At which strain along [001] under uniaxial stress does the mean nearest-neighbour distance of ZnCd3Te2Se2 (Cm) come to 2.6016 Å, within a tolerance of 0.0005 Å? Calculations with PET-OMat-S+D3(BJ), carried out in UPET 0.3.1, are used to answer this. Runs were possible at -3, -2, -1 and 0 % only, and the discussion below is confined to these settings.

At 0 %, the initial calculation yields a value of 2.6080 Å.

At -2 %, the calculation gives 2.6019 Å. This setting was selected because the preceding value was too high and because stretching a crystal usually moves its atoms apart.

The deviation from the target is within the tolerance. The search is accordingly complete after two runs.